### Biaxial strain in its plane required for a target minimum direct gap in WMoTe2S2 (single layer)

To find at which biaxial strain in its plane the minimum direct gap of WMoTe2S2 (single layer) comes to 1.027 eV, within 0.020 eV, we ran calculations with SCAN in GPAW 26.7.0. The crystal structures had been relaxed with r2SCAN before these calculations were run. The available settings are limited to 0, +1, +2 and +3 %, and no runs are possible between or beyond them.

The search begins at 0 %. The result is 1.367 eV. The starting setting sat at the edge of what is available, and the value it produced is too high. That leaves only settings on one side. Running +2 % next gives 1.135 eV. A straight line through the last two runs reaches the target at about +2.9 %. The nearest available setting is +3 %, which gives 1.030 eV. With this result inside the tolerance, the search for 1.027 eV is complete after three runs.